## Finding a target entropy at 298 K among crystals that contain chlorine

In this exercise I search 11 crystals that contain chlorine for an entropy at 298 K of 27 J/(K·mol of atoms), within 1 J/(K·mol of atoms), calculating one candidate at a time with PBEsol in VASP 6.6.1.

Here is the volume per atom of each candidate, as known from previous calculations.

| candidate | structure | volume per atom (Å³) |
|---|---|---|
| K4H3Cl | Pm-3m | 25.622 |
| CsK3Cl4 | Pm-3m | 33.947 |
| Sr2H2BrCl | P4mm | 19.944 |
| BaCl2 | fluorite | 31.968 |
| Ba2CuClO2 | R-3m | 24.235 |
| Rb4Br3Cl | Pm-3m | 38.955 |
| Ag4Br3Cl | Pm-3m | 22.201 |
| BeCl2 | P3_121 | 20.486 |
| TlCl | rock salt | 31.705 |
| BaClF | P4/nmm | 22.479 |
| Rb3KCl4 | Pm-3m | 34.025 |

I choose the candidates using a trend from earlier results: among crystals that contain chlorine, the entropy at 298 K is mostly higher where the volume per atom is larger.

For Rb4Br3Cl, the first candidate, I get an entropy at 298 K of 53 J/(K·mol of atoms).

I need a lower value, so I go to a crystal with a smaller volume per atom. For Ag4Br3Cl, with 22.201 Å³, I get 51 J/(K·mol of atoms).

Since the value is too high, I move to Sr2H2BrCl, whose volume per atom is smaller at 19.944 Å³. The result is 28 J/(K·mol of atoms).

It matches the target of 27 J/(K·mol of atoms) within the tolerance, so this is the crystal I was looking for.